Question: which of the 13 crystals that contain zirconium has a Fermi velocity of 4.0 ×10⁵ m/s, within 0.2 ×10⁵ m/s? The Fermi velocity is calculated with LDA (VWN) in FLEUR, one candidate at a time. All structures were first relaxed with PBEsol.

Already available for all candidates is the mean atomic mass:

```
candidate   structure  mean atomic mass (u)
ZrHfCN         P4/mmm                  73.9
ZrWSi            P3m1                 101.0
Zr3Al      Cu3Au type                  75.2
Zr3Si      Cu3Au type                  75.4
Zr2CN          P4/mmm                  52.1
ZrWN2           P-3m1                  75.8
Zr2CO          P4/mmm                  52.6
ZrCu        CsCl type                  77.4
ZrC         rock salt                  51.6
ZrNi2Sb       Heusler                  82.6
Zr2CN            R-3m                  52.1
ZrRu        CsCl type                  96.1
Zr3Cd      Cu3Au type                  96.5
```

Trend for crystals that contain zirconium from earlier results: higher mean atomic mass, mostly lower Fermi velocity. The candidates are chosen accordingly.

1. Run 1, Zr2CN (P4/mmm): 8.0 ×10⁵ m/s.
2. Too high. Next candidate, higher in mean atomic mass: ZrNi2Sb (82.6 u), with 6.0 ×10⁵ m/s.
3. Too high, so a crystal with a higher mean atomic mass is next: ZrWSi, with mean atomic mass 101.0 u. It gives 4.1 ×10⁵ m/s.

This crystal is the one sought, and the search ends.